Calculations with r2SCAN (VASP) were run on one candidate after the other to find which of 9 crystals of four elements has a formation energy of -0.512 eV/atom, with a tolerance of 0.040 eV/atom.

Earlier calculations provide the mean nearest-neighbour distance of each candidate, as given in the table below.

```
candidate    structure  mean nearest-neighbour distance (Å)
TiNi3Ru3Mo        P4mm                               2.5615
SrSn2PbO6        P-6m2                               2.2328
LaRh2B2C        I4/mmm                               1.9491
TaNbCN            Pmm2                               2.2423
ZrTi2Nb2N5         R3m                               2.1745
ScAl2InN4         P4mm                               2.0103
Ti2Mo2CN3          R3m                               2.1136
AlGaCu2Se4         I-4                               2.4107
Al2Ga4As3P3       P3m1                               2.3980
```

Among crystals of four elements, a larger mean nearest-neighbour distance has mostly gone with a higher formation energy in earlier results, and the choice of candidates follows this trend.

For Ti2Mo2CN3, the first candidate, the result is -0.997 eV/atom.

Since the value falls short, a candidate with a larger mean nearest-neighbour distance comes next. That is TaNbCN (2.2423 Å), which gives -0.850 eV/atom.

Joining the last two results by a straight line gives an estimated mean nearest-neighbour distance of about 2.5382 Å, and TiNi3Ru3Mo, with 2.5615 Å, is the closest candidate left. Its result is -0.184 eV/atom.

A linear estimate from the last two results places the target near a mean nearest-neighbour distance of 2.4043 Å, so Al2Ga4As3P3, at 2.3980 Å the closest among those left, is calculated next. It yields -0.537 eV/atom.

Hence this crystal is the one being looked for, and no further candidates need to be examined.